At what share of Sr replaced by Ba is the mean nearest-neighbour distance of SrIF (single layer) equal to 2.8569 Å, within 0.0080 Å? We settle this with r2SCAN calculations in the unnamed plane-wave code. Keep in mind that the runs are limited to 0, 25, 50, 75 and 100 %.

We start at 0 % and get 2.8105 Å.

We started at the edge of the range and landed too low. From here the search can only go one way, so we try 25 %. This gives 2.8281 Å.

Drawing a straight line through the last two results, we expect the target at about 66 %. At 75 %, the nearest setting we can use, the result is 2.8897 Å.

Going by a straight line through the two latest runs, the target sits at about 48 %. We run at 50 % and obtain 2.8563 Å.

This is within the tolerance, and no further runs are needed.